The target is a band gap of 5.373 eV for CaAl2O4 (P2_1/m), with an accepted deviation of 0.010 eV. The required thickness of a film with (010) faces is found from a series of HSEsol calculations in VASP. The crystal structures used here had been relaxed beforehand with HSE06. Calculations can be performed only at 3.8, 5.7, 7.5 and 9.4 Å.

At 3.8 Å, a value of 5.151 eV is obtained in the first run.
Because the first run was placed at the end of the available range and its value was too low, the search is restricted to the settings on one side. The next run uses 5.7 Å, and 5.228 eV is obtained.
Moving on in the same direction, a run at 7.5 Å is made, giving 5.371 eV.
The target is thereby met within the tolerance, so no further runs are made.

The runs are summarized in the following table in chronological order.

```
thickness (Å)	band gap (eV)
3.8	5.151
5.7	5.228
7.5	5.371
```